We look for the biaxial strain in its plane that gives MoO3 (single layer) an electron affinity of 6.54 eV, within 0.01 eV. Each run is a PBE calculation in CP2K 2026.2. Pick the setting from this list: 0, +0.5, +1 and +2 %. Other values cannot be run.

The first run is at 0 %. It gives 6.60 eV.

Our first run took an end setting. The value came out too high. So we can only move in one direction. We try +0.5 % and get 6.54 eV. We are close enough to 6.54 eV now, so we stop. In total we made two runs.